I want to find which of 10 crystals that contain phosphorus has a band gap of 1.08 eV, within 0.06 eV. I calculate the band gap one candidate at a time with PBEsol+SOC in GPAW 26.7.0. The geometries come from an earlier relaxation with PBEsol. Below are the candidates with their known mean atomic mass.

```
candidate         mean atomic mass (u)
Ga3SbP2 (P3m1)                    65.5
Al2GaP3 (Imm2)                    36.1
Al2GaAs2P (Imm2)                  50.8
AlGaAsP (Pmm2)                    50.7
AlGa5As2P4 (Cm)                   54.1
ZnGeP2 (I-42d)                    50.0
ZrCu2P2 (P-3m1)                   56.1
Zr2PC (P-3m1)                     56.4
GaAlP2 (P3m1)                     39.7
GaInSbP (P3m1)                    84.3
```

I rely on a trend seen in earlier results for crystals that contain phosphorus: those with a higher mean atomic mass mostly have a smaller band gap.

For Zr2PC, the first candidate, I get 0.00 eV. The result is too low. Next is Al2GaP3, whose mean atomic mass is lower at 36.1 u, and it gives 1.44 eV. The last two results define a straight line that reaches the target at a mean atomic mass of about 41.2 u. Of the candidates not yet calculated, GaAlP2 (39.7 u) is closest, and its result is 1.39 eV. The result is too high. Next is ZnGeP2, whose mean atomic mass is higher at 50.0 u, and it gives 1.06 eV. ZnGeP2 meets the target with 1.06 eV, after four runs.